### Which strain along [001] under uniaxial stress gives TiO2 (I4_1/amd) the wanted uniaxial stress

For TiO2 (I4_1/amd), the strain along [001] under uniaxial stress is varied until the uniaxial stress comes within 0.30 GPa of 1.13 GPa. All runs use PET-MAD-S 1.6 in UPET 0.3.1. Runs are available only at -2.4, -1.2, +1.2 and +2.4 %.

The search starts at -2.4 %. The result there is -2.92 GPa.

A value that is too low calls for a change of setting. It is known that more stretching needs more tensile stress. This points to -1.2 %. With -1.2 %, the value is -1.45 GPa.

A linear estimate from the last two runs puts the target near +0.9 %. The run is made at +1.2 %, the closest available setting. The result is 1.30 GPa.

The search ends here, after three runs. The result is within the tolerance.